# Which of the crystals that contain aluminium has the wanted effective hole mass

This search covers 9 crystals that contain aluminium. The target is an effective hole mass of 0.788 mₑ, within 0.030 mₑ, and each candidate gets its own PW91 run in GPAW 26.7.0. The structures were relaxed beforehand with PBE. We already have the band gap of every candidate from earlier calculations. The table shows them.

```
candidate             structure  band gap (eV)
Al3GaIn4As2P6                Pm           0.38
AlGaBP3                      Pm           0.90
ScAlCl6                     R-3           2.88
ScAlBr2Cl4                  P-1           1.96
AlGa3O6                      R3           3.02
YAlO3          cubic perovskite           2.88
Al2BP3                       Pm           0.94
AlGa3B2P6                    Pm           0.86
Al3GaB2P6                    Pm           0.91
```

For crystals that contain aluminium, those with a larger band gap mostly have a larger effective hole mass. We use this to choose the next candidate. We start with AlGa3O6, which gives 1.525 mₑ. Above target. Al2BP3 has a smaller band gap, 0.94 eV, and gives 0.338 mₑ. Fitting a straight line to the last two results points to about 1.73 eV in band gap. Among those left, ScAlBr2Cl4 is nearest with 1.96 eV. Its result is 1.104 mₑ. Across three runs, the search did not reach its goal. The data and the guiding rule place the wanted band gap between 0.94 eV and 1.96 eV. There is no untried candidate in that interval. The nearest value was 1.104 mₑ, for ScAlBr2Cl4.